# Which of the crystals of space group Pmmn has the maximum zone-centre phonon frequency without LO shift we are after?

Using MACE-MPA-0 in MACE 0.3.16, we look for a crystal with a maximum zone-centre phonon frequency without LO shift of 288 cm⁻¹, within 20 cm⁻¹, among 12 crystals of space group Pmmn. The candidates are calculated one by one. The table below lists the bulk modulus for each candidate, taken from earlier calculations.

```
candidate  bulk modulus (GPa)
TiNi2Ge                 162.8
FePd3                   165.0
ZrNbC2                  296.8
CrAl2N3                 172.6
HfVN2                   231.9
Pb2SeS                   46.6
NbNi2Ge                 184.2
VCu3                    129.1
HfNb3C4                 314.4
InAu2Sb                  74.8
HfNbN2                  310.1
ScBO3                   129.3
```

To choose the next candidate, we use a trend seen in earlier results for crystals of space group Pmmn: those with a higher bulk modulus mostly have a higher maximum zone-centre phonon frequency without LO shift.

Starting with ZrNbC2, we get a maximum zone-centre phonon frequency without LO shift of 639 cm⁻¹. We need a lower result, which points to a lower bulk modulus. HfVN2, with 231.9 GPa, gives 549 cm⁻¹. That is too high, so the next candidate should have a lower bulk modulus: FePd3, with 165.0 GPa. It gives 210 cm⁻¹. Fitting a straight line through the last two results, the target lies near a bulk modulus of 180.4 GPa. So we try NbNi2Ge, with a bulk modulus of 184.2 GPa, and obtain 282 cm⁻¹. We are within the tolerance now, so the search stops here with this crystal after four runs.